**A screen of elemental crystals by maximum zone-centre phonon frequency without LO shift**

Out of 10 elemental crystals, which one has a maximum zone-centre phonon frequency without LO shift of 133 cm⁻¹ (within 9 cm⁻¹)? To find out, we calculated the maximum zone-centre phonon frequency without LO shift for the candidates one after the other, using WC in SIESTA.

Here are the mean nearest-neighbour distances of all the candidates, as found in earlier calculations.

| candidate | mean nearest-neighbour distance (Å) |
|---|---|
| Sc (hcp) | 3.1702 |
| La (P6_3/mmc) | 3.6425 |
| Si (diamond) | 2.3660 |
| Lu (hcp) | 3.3228 |
| Li (hcp) | 3.0576 |
| In (P6_3/mmc) | 3.3166 |
| Rh (hcp) | 2.6746 |
| Ru (hcp) | 2.6425 |
| Co (hcp) | 2.4460 |
| Sn (I4_1/amd) | 3.0422 |

Previous results for elemental crystals suggest that the mean nearest-neighbour distance and the maximum zone-centre phonon frequency without LO shift tend to move in opposite directions: a larger mean nearest-neighbour distance mostly means a lower maximum zone-centre phonon frequency without LO shift. We let this guide our choice.

We started with Sc, which gives 232 cm⁻¹. The value is above the target, so we picked La, which has a larger mean nearest-neighbour distance (3.6425 Å). Its result is 108 cm⁻¹. The result is too low. Lu, with a mean nearest-neighbour distance of 3.3228 Å, is a candidate with a smaller mean nearest-neighbour distance, and it gives 130 cm⁻¹. That is close enough, so this is the one.